Finding the biaxial strain in the (110) plane at which BaSrHf2O6 (P4/mmm) reaches a set strain normal to the plane

The task is to find the biaxial strain in the (110) plane at which BaSrHf2O6 (P4/mmm) has a strain normal to the plane of -1.3 %, within 0.1 %. The runs use PET-OMat-S+D3(BJ) in UPET. At settings other than -1.6, -0.8, +0.8 and +1.6 %, no runs are possible.

Starting at -1.6 %, the result is 0.7 %. Here the value is too high. It is known that a crystal that is stretched in a plane usually gets thinner across it, so -0.8 % is chosen next. The run gives 0.3 %. By a linear estimate from the last two runs, the target lies near +2.40 %. The closest setting available, +1.6 %, gives -1.3 %. That result is close enough to the target of -1.3 %, and the search stops after three runs.